## Matching a target volume per atom of AlN (zinc blende) through adjustment of the share of Al replaced by In

The question considered here is which share of Al replaced by In brings the volume per atom of AlN (zinc blende) to 11.3 Å³, to within 0.3 Å³. It is answered by calculations in VASP with N12. Runs were possible at 0, 25, 50, 75 and 100 % only, and the discussion below is confined to these settings.

The search begins at 50 %, where the result is 12.5 Å³.

As the value exceeds the target and the direction of change is not yet known, a second run is carried out at 25 %. It gives 11.3 Å³. This is sufficiently close to the target value of 11.3 Å³, and the search ends here.